## Which of the single layers that contain sulfur has the wanted electron affinity

The target was an electron affinity of 5.1 eV, within 0.1 eV. The candidates were 9 single layers that contain sulfur. I calculated one at a time, with PBEsol in VASP. These are the band gaps from earlier calculations, one per candidate.

```
candidate    band gap (eV)
Bi4Sb2Te4S5            0.5
Sc2Ge2S5               0.9
VReS4                  1.3
Ge4TeSe2S              0.9
BiPS3                  0.7
Bi2TeSeS               1.0
TaHgSeS2               1.6
In4Se5S                0.4
Bi4Sb2Te2S7            0.9
```

The choice follows a trend seen for single layers that contain sulfur: where the band gap is larger, the electron affinity is mostly smaller.

Bi2TeSeS came first, with a result of 4.9 eV. That falls short. A crystal with a smaller band gap should help, so I ran Sc2Ge2S5, whose band gap is 0.9 eV. It gave 5.1 eV. That matches 5.1 eV within the tolerance. This is the one. It took two runs.